Here the question is which of 9 films with (110) faces that contain tellurium reaches a surface energy of 0.260 J/m², give or take 0.006 J/m². The surface energy is computed for one candidate at a time, with PET-OMAD-S in UPET 0.3.1.

The mean nearest-neighbour distance of each candidate is known from earlier calculations and is listed in the table below.

```
candidate	crystal structure	film	mean nearest-neighbour distance (Å)
InTe(110)	C2/m	8.3 Å	2.910
LiInTe2(110)	I-42d	9.2 Å	2.716
SnPbTe2(110)	P4/mmm	13.0 Å	3.006
MgHgTe2(110)	I-42d	9.1 Å	2.754
ReTeS(110)	F-43m	8.8 Å	2.430
CdTe(110)	zinc blende	16.1 Å	2.783
ZnCdTe2(110)	I-42d	4.5 Å	2.616
GaCuTe2(110)	I-42d	4.3 Å	2.529
Cs2Te(110)	Pnma	9.7 Å	3.665
```

We can use a trend from earlier results for films with (110) faces that contain tellurium: those with a larger mean nearest-neighbour distance mostly show a lower surface energy.

The first candidate is Cs2Te(110), and its surface energy comes out as 0.149 J/m². This is too low, so we move to a crystal with a smaller mean nearest-neighbour distance: SnPbTe2(110), with 3.006 Å. It gives 0.190 J/m². The result lies below the target, so we pick InTe(110), whose mean nearest-neighbour distance of 2.910 Å is smaller. Its result is 0.195 J/m². The result is too low. Going to a smaller mean nearest-neighbour distance leads us to CdTe(110) (mean nearest-neighbour distance 2.783 Å), with a result of 0.260 J/m². This matches the target of 0.260 J/m² within the tolerance, so this crystal is the one we were looking for, found after four runs.